**Effect of biaxial strain in the (001) plane on the maximum atomic spin moment of MnIr (C2/m)**

Calculations with PBEsol in VASP were run to find the biaxial strain in the (001) plane that brings the maximum atomic spin moment of MnIr (C2/m) to 2.77 μB, within 0.02 μB. Calculations can only be run at -1.5, -0.75, 0, +0.75 and +1.5 %.

Starting at 0 %, the calculation yields 2.58 μB. The result falls short of the target. To find which way to move, a second run is made at +0.75 %, with 2.69 μB. Drawing a straight line through the last two results puts the target near +1.30 %, so the next run is at +1.5 %. It gives 2.78 μB. The target of 2.77 μB is met within the tolerance, and no further runs are needed.